**Finding the biaxial strain in the (001) plane at which GaInAs2 (P-4m2) has the desired density**

The aim is to find the biaxial strain in the (001) plane at which the density of GaInAs2 (P-4m2) comes to 5.405 g/cm³, within 0.008 g/cm³. Calculations with PET-MAD-S 1.6 in UPET are used for this. Calculations are possible at -1.5, -0.75, 0, +0.75 and +1.5 % and at no other settings.

The initial run at +1.5 % gives a value of 5.350 g/cm³. It is known that stretching a crystal usually lowers its density. With the current value too low, this points to +0.75 % as the next setting, which gives 5.389 g/cm³.

The last step did not go far enough. Continuing to 0 % gives 5.429 g/cm³. No setting meets the tolerance. The target of 5.405 g/cm³ lies between the results for 0 % and +0.75 %, which are neighbouring settings, but neither result is close enough. The closer of the two is +0.75 %, with 5.389 g/cm³. A straight line between the two results reaches the target at about +0.45 %.